Calculations with PBEsol in VASP 6.6.1 were used to find which of 14 films that contain carbon has an ionisation energy of 9.291 eV, within 0.100 eV. We calculated one candidate at a time. Earlier calculations provide the mean nearest-neighbour distance for every candidate. These values are given in the following table.

| candidate | crystal structure | film | mean nearest-neighbour distance (Å) |
|---|---|---|---|
| MgSnCS(11-20) | R3m | 5.7 Å | 2.0761 |
| Si2GeC(11-20) | P3m1 | 3.4 Å | 1.9208 |
| HfSiC2(11-20) | R3m | 11.5 Å | 1.9322 |
| Li2CO3(001) | C2/c | 8.4 Å | 1.4870 |
| CO2(0001) | – | 8 Å, O at the surface | 1.3337 |
| CsCNO(100) | Pnma | 11.7 Å | 1.6704 |
| SiC(010) | Cm | 5.9 Å | 1.6948 |
| Si2CSO(010) | Cc | 9.3 Å | 1.7666 |
| RbPC2N2(100) | – | 9 Å, P at the surface | 1.5614 |
| LaLuCO(11-20) | R3m | 3.6 Å | 2.1716 |
| B2CS(11-20) | R3m | 7.2 Å | 1.6370 |
| TaSiC2(11-20) | P3m1 | 8.0 Å | 1.9069 |
| HfC(110) | zinc blende | 3.5 Å | 2.0518 |
| Al2CO(11-20) | P-6m2 | 8.6 Å | 1.9351 |

In earlier results for films that contain carbon, crystals whose mean nearest-neighbour distance is larger mostly have a lower ionisation energy. We rely on this trend when selecting candidates. We started with RbPC2N2(100), which gave 5.178 eV. With the result below the target, we turned to CO2(0001), whose mean nearest-neighbour distance of 1.3337 Å is smaller. It yielded 9.223 eV. It is therefore the crystal that was looked for. The search required two runs.